The task is set for NaBrF (I4/mmm). At which pressure does its effective hole mass come to 0.90 mₑ, within 0.01 mₑ? Calculations with LDA in Quantum ESPRESSO 7.5 are used to answer this. Runs are possible only at 0, 1.5, 3 and 4.5 GPa.

First, 4.5 GPa is tried. It gives 0.87 mₑ.

Too low a value was returned by the first run. That run had been made at an extreme setting. For this reason the remaining candidates all lie on one side, and 1.5 GPa is taken next. The result is 0.95 mₑ.

The target is placed at about 3.4 GPa by a straight line through the last two runs. The run at 3 GPa, the nearest setting, gives 0.91 mₑ.

This meets the target: 0.91 mₑ at 3 GPa. The total is three runs.